We want to find the thickness of a film with (10-10) faces at which CdTe (wurtzite) attains an ionisation energy of 5.437 eV, to within 0.005 eV. This is done with a series of calculations using WC in GPAW. Before these calculations, the crystal structures had been relaxed with a different method, namely PBE. Runs can be made at 4, 8.1, 12.1 and 16.1 Å, but not at values in between or beyond these.

At 12.1 Å, the initial run gives a value of 5.346 eV. This is too low, and a single run does not tell us which way to move, so a second run is made at 16.1 Å. It gives 5.329 eV. That step was in the wrong direction, and a run on the other side, at 4 Å, yields 5.437 eV. This meets the target of 5.437 eV within the tolerance, and so the search is finished.